Target: a density of 8.554 g/cm³ for ZrHf2NbO8 (Amm2), within 0.008 g/cm³. Setting varied: biaxial strain in the (010) plane. Each run is calculated with PBEsol in VASP. Calculations can be performed at -0.5, 0, +0.5 and +1 % only.

A first calculation at 0 % gives 8.609 g/cm³.

The result is too high, and because stretching a crystal usually lowers its density, the search moves to +1 %. This run gives 8.508 g/cm³.

A straight line through the last two runs reaches the target at about +0.54 %. The nearest available setting is +0.5 %, which gives 8.558 g/cm³.

That lies within the tolerance, which ends the search.

The complete sequence of runs, as performed, is given in the table that follows.

```
strain (%)  density (g/cm³)
0                     8.609
1                     8.508
0.5                   8.558
```